### A set maximum atomic spin moment sought among films that contain nickel

Goal: among 14 films that contain nickel, a crystal with a maximum atomic spin moment of 2.95 μB (within 0.10 μB). Each candidate was run singly with LDA in SIESTA. Structures used here came from an earlier relaxation with PBE.

For each candidate the density of states near the Fermi level had been calculated before. The table gives these values.

| candidate | crystal structure | film | DOS within 0.2 eV of the Fermi level (states/eV per atom) |
|---|---|---|---|
| Ga2Fe3Ni3(111) | – | 8 Å, Ni at the surface | 0.9 |
| NiPt(110) | P4/mmm | 15.4 Å | 1.7 |
| FeNiPt2(110) | P4/mmm | 5.8 Å | 1.5 |
| FeNiPt(11-20) | P3m1 | 4.0 Å | 1.2 |
| Fe2CoNi(110) | P4/mmm | 6.2 Å | 1.0 |
| MnNi2Sn(110) | Heusler | 4.3 Å | 0.8 |
| Ni2AgAu(010) | C2/m | 8.3 Å | 1.3 |
| Fe2NiNO(110) | I4mm | 4.0 Å | 0.9 |
| Ni2CuIr(110) | Pmmm | 4.2 Å | 1.6 |
| Ni5Pt(110) | Pmmm | 8.4 Å | 1.8 |
| Fe3Ni2Pt(100) | Cmmm | 7.3 Å | 1.1 |
| CoNi2Cu(110) | P4mm | 7.1 Å | 1.5 |
| CoNi2(11-20) | – | 8 Å, Co at the surface | 1.7 |
| FeCoNi2B2(110) | Fmm2 | 5.4 Å | 1.0 |

The next candidate was chosen using earlier results for films that contain nickel, in which a higher density of states near the Fermi level mostly came with a smaller maximum atomic spin moment.

Started with Fe3Ni2Pt(100), which gave 3.08 μB. Too high, so a crystal with a higher density of states near the Fermi level was taken next: FeNiPt(11-20) (density of states near the Fermi level 1.2 states/eV per atom). It gave 3.05 μB. That matched the target of 2.95 μB within the tolerance, and the search among crystals stopped here.